### Screening of films with (11-20) faces for a wanted electron affinity

Which of 15 films with (11-20) faces has an electron affinity of 3.4 eV, within 0.1 eV, is determined with PBE+D3 in CP2K, the electron affinity being calculated for one candidate at a time.

The table below lists the band gap of the candidates as known from earlier calculations.

```
candidate            crystal structure                    film  band gap (eV)
LaLuO3(11-20)                     P3m1                   3.8 Å           2.86
Ga2In2AsPN2(11-20)                   –   8 Å, P at the surface           0.60
Ge2SnPb(11-20)                    P3m1                   4.5 Å           0.43
InSb(11-20)                   wurtzite                  11.7 Å           0.73
HgCdTe2(11-20)                    P3m1                  11.5 Å           0.96
GaInSbP(11-20)                     R3m                   8.5 Å           0.99
Ga2AsN(11-20)                      R3m                   5.5 Å           0.34
CdHgSeS(11-20)                     R3m                   6.5 Å           1.18
BaGeF6(11-20)                     R-3m                   3.7 Å           5.69
SiGeSn2(11-20)                     R3m         8.6 Å, H-capped           0.88
Ga2In2SbAsN2(11-20)                  –  8 Å, Sb at the surface           0.43
CdPbS2(11-20)                     R-3m                   6.0 Å           0.50
Si2GeSnC2(11-20)                  P3m1                   3.5 Å           0.53
GaInAsN(11-20)                       –  8 Å, As at the surface           0.55
Zn3SeS2(11-20)                    P3m1                   5.8 Å           2.29
```

Earlier results for films with (11-20) faces show that a larger band gap mostly goes with a smaller electron affinity. This is used to guide the choice.

For LaLuO3(11-20), taken first, the electron affinity is found to be 1.6 eV. As the value is too low, Ga2AsN(11-20) is calculated next, its band gap being smaller at 0.34 eV. The result is 4.6 eV. A band gap of about 1.35 eV is estimated for the target by a straight line through the last two points. CdHgSeS(11-20), with 1.18 eV, comes nearest and yields 4.4 eV. Since the target has been exceeded, Zn3SeS2(11-20) is chosen for its larger band gap of 2.29 eV, and it gives 3.5 eV. The target value of 3.4 eV is reached with this crystal, after four runs in total.